## Finding the pressure that gives Na2H2SeO (Pm) a chosen lattice parameter c

At what pressure does the lattice parameter c of Na2H2SeO (Pm) come to 5.64 Å, give or take 0.02 Å? This search answers the question with LDA calculations run in GPAW 26.7.0. Runs are available at 0, 4, 8 and 12 GPa and at no other settings.

Starting at 0 GPa, we get a result of 6.00 Å.

The value obtained so far is too high. Since pressure usually shortens the lattice parameters, the next run uses 8 GPa, which gives 5.75 Å.

From the last two results, a linear estimate places the target at roughly 11.5 GPa. The run at 12 GPa, the nearest available setting, yields 5.63 Å.

The result is close enough to the target of 5.64 Å, and no further runs are needed.